Out of 10 crystals of space group Pm that contain nitrogen, one is sought whose density equals 5.957 g/cm³ within 0.090 g/cm³. The density is computed candidate by candidate with PBE in VASP. For each candidate the mean atomic mass is known in advance, as listed below.

| candidate | mean atomic mass (u) |
|---|---|
| Ga3As3N8 | 39.0 |
| GaAlN2 | 31.2 |
| ZrHf5N4 | 104.0 |
| Si4GeSnN8 | 29.7 |
| AlGa2BiN4 | 53.9 |
| AlIn3AsN3 | 61.0 |
| ZrSi3GeSnN8 | 34.2 |
| HfSiGeN4 | 47.9 |
| GaIn3N4 | 58.8 |
| GaInAsN | 68.4 |

Earlier work on crystals of space group Pm that contain nitrogen links the mean atomic mass to the density. Where the mean atomic mass is higher, the density is mostly higher as well. This guides the selection.

The first candidate is Ga3As3N8. Its density comes out as 4.971 g/cm³. Since the result is too low, a candidate with a higher mean atomic mass is chosen. HfSiGeN4 has a mean atomic mass of 47.9 u and gives 5.956 g/cm³. This is the crystal that was looked for. No further candidate needs to be examined.